The biaxial strain in the (001) plane is varied until the mean nearest-neighbour distance of ZnS (zinc blende) equals 2.3435 Å to within 0.0020 Å. Each run is a calculation with PBE in GPAW 26.7.0. The set of admissible settings is restricted to -3.6, -2.4, -1.2 and 0 %.

The first run, at 0 %, gives 2.3557 Å.

At this stage the result is too high. It is known that stretching a crystal usually moves its atoms apart. The search therefore moves to -1.2 %, where the calculated value is 2.3479 Å.

From the last two points, a linear estimate puts the target at roughly -1.9 %. Using -2.4 %, the nearest available setting, the calculation gives 2.3403 Å.

The workflow reports no setting within the tolerance. The target of 2.3435 Å falls between the results for the adjacent settings -2.4 % and -1.2 %. The smaller deviation occurs at -2.4 %, which gives 2.3403 Å, and a straight-line interpolation between the two results reaches the target at about -1.9 %.